Which of 13 films that contain boron has a surface energy of 0.520 J/m², within 0.100 J/m²? We calculated the surface energy one candidate at a time with LDA in CP2K. The mean nearest-neighbour distance of every candidate is available from earlier calculations and is collected here.

| candidate | crystal structure | film | mean nearest-neighbour distance (Å) |
|---|---|---|---|
| Ga2BSb2As(100) | Imm2 | 7.9 Å | 2.2513 |
| NiB(001) | Cmcm | 5.9 Å | 1.8985 |
| AlGaB2N4(11-20) | P3m1 | 5.8 Å | 1.5406 |
| AlBSb2(11-20) | R3m | 4.0 Å | 2.2802 |
| BAs(110) | zinc blende | 6.8 Å | 2.0023 |
| LaCo2B2(100) | I4/mmm | 7.1 Å | 2.1021 |
| AlBBiAs(11-20) | R3m | 7.9 Å | 2.1947 |
| BP(110) | zinc blende | 16.0 Å | 1.9241 |
| MoB(110) | I4_1/amd | 4.4 Å | 2.0008 |
| B3AsN2(100) | Imm2 | 4.3 Å | 1.5921 |
| CoB(001) | Pnma | 3.9 Å | 1.8406 |
| ZrB12(001) | Fm-3m | 7.4 Å | 1.7252 |
| Al2In2BAs5(010) | Cm | 7.9 Å | 2.3083 |

Earlier results for films that contain boron show that those with a larger mean nearest-neighbour distance mostly have a lower surface energy, which guides the choice among these candidates. We started with ZrB12(001), which gives 4.217 J/m². Too high, so a larger mean nearest-neighbour distance was needed next. AlBSb2(11-20), with a mean nearest-neighbour distance of 2.2802 Å, yields 0.571 J/m². The result falls within the tolerance, so this is the crystal the search was looking for.